I search 12 crystals of space group P1 for a band gap of 1.16 eV, within 0.20 eV. Each candidate gets its own PBEsol calculation in VASP. The table below lists the mean nearest-neighbour distance of each candidate from earlier calculations.

| candidate | mean nearest-neighbour distance (Å) |
|---|---|
| Al3Pd2Pt2Ge | 2.581 |
| K2Li8NbVO10 | 1.955 |
| Ga4In2As3P3 | 2.414 |
| Ga4InAs2P3 | 2.394 |
| AlIn3AsP3 | 2.450 |
| La2B4BrClO8 | 1.672 |
| Al2Cu2TeSeS2 | 2.344 |
| K2Li8TaNbO10 | 1.986 |
| Si3Ge5 | 2.396 |
| Zn6Te2Se3S | 2.460 |
| Ga6Sb2AsP3 | 2.407 |
| Mg4Te2SeS | 2.570 |

For crystals of space group P1, earlier results show the band gap mostly falling as the mean nearest-neighbour distance rises. I use this to pick the next candidate.

For AlIn3AsP3, the first candidate, the band gap comes out at 0.87 eV. The result falls short, so a crystal with a smaller mean nearest-neighbour distance comes next. For Ga4InAs2P3 (2.394 Å) I get 0.97 eV. This lies within the tolerance, so the search ends with this crystal after two runs.